A band gap of 3.26 eV, with a tolerance of 0.30 eV, is to be found among 15 crystals of two elements. Each candidate is calculated separately with HSEsol in VASP. The structures used were not relaxed with the present method but had been relaxed earlier with PBE. Already known for each candidate is the mean atomic mass, as listed here:

| candidate | mean atomic mass (u) |
|---|---|
| AlSb (rock salt) | 74.37 |
| CdSe (wurtzite) | 95.69 |
| ZnSe (zinc blende) | 72.18 |
| SiO2 (rutile) | 20.03 |
| SiC (zinc blende) | 20.05 |
| Ga2S3 (R-3c) | 47.13 |
| Si3Ge (P-4m2) | 39.22 |
| SiO2 (P6_3/mmc) | 20.03 |
| SiSe2 (P6_3/mmc) | 62.01 |
| WS3 (P4/nmm) | 70.00 |
| SnO2 (P3_221) | 50.24 |
| SiO2 (Pna2_1) | 20.03 |
| TiO2 (P4_2/mnm) | 26.62 |
| PdP2 (C2/c) | 56.12 |
| CdSb (NiAs type) | 117.09 |

The choice was guided by a trend seen in earlier results for crystals of two elements: a higher mean atomic mass mostly comes with a smaller band gap. For AlSb, taken as the first candidate, 0.00 eV is obtained. As the result is below the target, Ga2S3 was chosen next for its lower mean atomic mass (47.13 u). This gives 1.15 eV. Too low a value is obtained, so the search moves to a lower mean atomic mass. TiO2, at 26.62 u, gives 3.27 eV. With the target of 3.26 eV matched within tolerance, the search ends at this crystal after three runs.